## Tuning the band gap of La2ScInO6 (P2_1/c) by biaxial strain in the (001) plane

The goal is a band gap of 5.945 eV for La2ScInO6 (P2_1/c), within 0.020 eV. The setting varied is the biaxial strain in the (001) plane. Calculations use HSEsol in the unnamed plane-wave code. Before these calculations, the structures had been relaxed with PBEsol. Only the settings -2.4, -1.2, 0, +1.2 and +2.4 % are available for runs.

The first run is at 0 %. It gives 5.890 eV. The target is higher than this result. A second point is needed to find the direction. At +1.2 %, the value is 5.778 eV. The search reverses direction. The next run uses -1.2 %. It yields 5.980 eV. For -1.2 % and 0 %, the two results lie on opposite sides of 5.945 eV. These settings are neighbours, so no setting in between can be tried. Neither result is within the tolerance. The closer one is 5.980 eV, from -1.2 %. Linear interpolation gives an estimate of about -0.7 %.

The table below lists all runs described above, in the order in which they were made.

```
strain (%),band gap (eV)
0,5.890
1.2,5.778
-1.2,5.980
```